We search 11 crystals that contain sulfur for one with a shear modulus of 30.5 GPa, within 0.6 GPa. One candidate at a time is calculated with rVV10 in the unnamed code. The following table gives the formation energy of the candidates, taken from earlier calculations.

| candidate | structure | formation energy (eV/atom) |
|---|---|---|
| HfPdS4 | P2/m | -0.9337 |
| In2Ge2S5 | P-3m1 | -0.5192 |
| CrCoCuS4 | P222 | -0.5222 |
| NiSbS3 | C2/m | -0.2249 |
| SiGe3S8 | I-42m | -0.4835 |
| PbS | rock salt | -0.6996 |
| NbFeS4 | P-6m2 | -0.7542 |
| ZnSnS2 | Pm | -0.6051 |
| Pt2TeSe2S | P3m1 | -0.3380 |
| W3MoS8 | P-6m2 | -0.9176 |
| Sc2Ge2Se3S2 | P-3m1 | -1.0992 |

Among crystals that contain sulfur, a higher formation energy mostly goes with a lower shear modulus, as earlier results show. We use this to choose among the candidates.

First, W3MoS8 is calculated. The result is a shear modulus of 38.2 GPa.

To lower the result, we choose a higher formation energy. The candidate PbS (-0.6996 eV/atom) gives 30.6 GPa.

The result lies within the tolerance around the target, which makes this crystal the answer to the search.